Finding a crystal with a chosen ionisation energy among films that contain vanadium

We look for a crystal with an ionisation energy of 5.72 eV, give or take 0.10 eV, among 11 films that contain vanadium. The calculations use r2SCAN in VASP and are done for one candidate at a time.

We start from known values. The mean nearest-neighbour distance of each candidate has been calculated before, and the table shows the results.

```
candidate,crystal structure,film,mean nearest-neighbour distance (Å)
VCoSi(110),half-Heusler,9.5 Å,2.27
VO2(001),P4_2/mnm,4.2 Å,1.79
LuVO4(001),I4_1/a,11.0 Å,1.81
NbVO4(100),P-42_1m,4.7 Å,1.86
V2CdO6(010),C2/m,3.6 Å,1.74
MgV2O6(010),C2/m,5.2 Å,1.72
NbVO5(010),Cm,5.6 Å,1.74
V2SiS2N2(11-20),P-6m2,6.0 Å,1.95
V2Zn2O7(110),C2/m,10.1 Å,1.77
TaVO5(010),P2_1/m,5.6 Å,1.77
V2O5(010),Pmmn,17.4 Å,1.70
```

Among films that contain vanadium, a larger mean nearest-neighbour distance mostly goes with a lower ionisation energy, according to earlier results. This helps us choose the next candidate. Our first choice is LuVO4(001), which gives 7.75 eV. We are above the target, so we move to V2SiS2N2(11-20), with a larger mean nearest-neighbour distance of 1.95 Å. Its result is 5.66 eV. We have found the crystal we were looking for, which ends the search.